Out of 12 crystals of space group P-1, we want the one with a formation energy of −2.321 eV/atom, within 0.060 eV/atom. Candidates are calculated in turn with PBE+D3(BJ), using GPAW.

We already have the mean nearest-neighbour distance for all candidates from earlier calculations. Here they are.

| candidate | mean nearest-neighbour distance (Å) |
|---|---|
| ZrHf3Se8 | 2.669 |
| MnReS4 | 2.284 |
| VAsO5 | 1.677 |
| LiAgAu2Br8 | 2.540 |
| BiPF10 | 1.789 |
| AsPF10 | 1.688 |
| Sn3Se4S2 | 2.644 |
| ZrTiCl8 | 2.325 |
| SbPF10 | 1.745 |
| Re3S4Cl | 2.378 |
| Ti2NbSnS8 | 2.449 |
| LiAgAu2I8 | 2.730 |

The choice follows a trend seen for crystals of space group P-1. Earlier results show that a larger mean nearest-neighbour distance mostly comes with a higher formation energy. The first candidate is Ti2NbSnS8, and its formation energy comes out as −1.071 eV/atom. Too high. We move to a smaller mean nearest-neighbour distance and take SbPF10, with 1.745 Å, which gives −2.307 eV/atom. So SbPF10 does it: −2.307 eV/atom, reached in two runs.